We search 12 crystals that contain gallium for a Young's modulus of 124.34 GPa, allowing 6.00 GPa. One candidate at a time is calculated with optB88-vdW in CP2K. The mean nearest-neighbour distance of every candidate is already known from earlier calculations. The table lists these values.

| candidate | mean nearest-neighbour distance (Å) |
|---|---|
| GaP (P6_3/mmc) | 2.27 |
| AlGa3Sb3P (R3m) | 2.55 |
| AlGa2As2P (I-4m2) | 2.44 |
| YGaN2 (P-4m2) | 2.10 |
| GaN (wurtzite) | 1.97 |
| GaAs (zinc blende) | 2.50 |
| Ga2CdS4 (spinel) | 2.51 |
| GaAlAs2 (P-4m2) | 2.49 |
| GaAlSb2 (P-4m2) | 2.70 |
| AlGaBi2 (P3m1) | 2.79 |
| GaBP2 (P-4m2) | 2.13 |
| GaAlP2 (P-4m2) | 2.38 |

Guide for the search: in earlier results for crystals that contain gallium, a larger mean nearest-neighbour distance mostly came with a lower Young's modulus. For the first candidate, GaAs, the result is 92.86 GPa. Below the target: the next choice is AlGa2As2P, with a smaller mean nearest-neighbour distance of 2.44 Å, giving 106.95 GPa. From a straight line through the two latest results, the target lies at a mean nearest-neighbour distance of roughly 2.37 Å. We take GaAlP2, with 2.38 Å, and obtain 123.85 GPa. That meets the tolerance. The search ends here after three runs.